The question addressed is which of 16 crystals of space group P-3m1 reaches a density of 2.96 g/cm³, within 0.30 g/cm³. The density is obtained candidate by candidate from PBE calculations in VASP 6.6.1. Known values of the mean atomic mass are listed for each candidate in the table below.

```
candidate  mean atomic mass (u)
PtMo2Te2                 128.44
Sc3I2                     77.73
As2Se                     76.27
Ca2Ge2N                   47.88
ZrH                       46.12
Zn3BH9                    16.62
Zn2CdSeS2                 64.38
In3Sb2                   117.60
Ni2C3                     30.68
SnPb2S3                  104.88
Cu3Mo2                    76.51
CCl2F2                    24.18
Sc                        44.96
Mg5Se                     33.42
MgZn4Te                   68.90
Ta4H                     144.96
```

Among crystals of space group P-3m1, a higher mean atomic mass has in earlier results mostly gone with a higher density, and the selection is guided accordingly. For Zn2CdSeS2, the first candidate, the density comes out as 5.63 g/cm³. Since the result is too high, the search moves to a lower mean atomic mass. The candidate Mg5Se, whose mean atomic mass is 33.42 u, gives 2.27 g/cm³. Drawing a straight line through the two most recent results, one expects the target at a mean atomic mass of roughly 39.78 u. Among those left, Sc (44.96 u) is nearest, and its result is 3.05 g/cm³. This crystal therefore meets the target of 2.96 g/cm³, and the search concludes after three runs.